## Finding the biaxial strain in the (001) plane that gives GaInP2 (P-4m2) a chosen band gap

The goal is the biaxial strain in the (001) plane at which GaInP2 (P-4m2) has a band gap of 1.042 eV, to within 0.006 eV. Each run uses PBE in FLEUR. PBEsol was used for the relaxation that preceded these calculations. Runs are possible only at -2, -1, 0, +1 and +2 %.

At 0 %, the result is 0.987 eV. The value is too low. One run cannot tell the direction. We try +2 % next and get 0.901 eV. A straight line through the last two results points to -1.3 %. The nearest setting we can use is -1 %. It gives 1.024 eV. The value moved toward the target but did not reach it. A run further on, at -2 %, gives 1.056 eV. The search ends without a match. The target, 1.042 eV, lies between the results for -2 % and -1 %, and both miss the tolerance. Closest: -2 %, giving 1.056 eV. Linear interpolation puts the target near -1.6 %.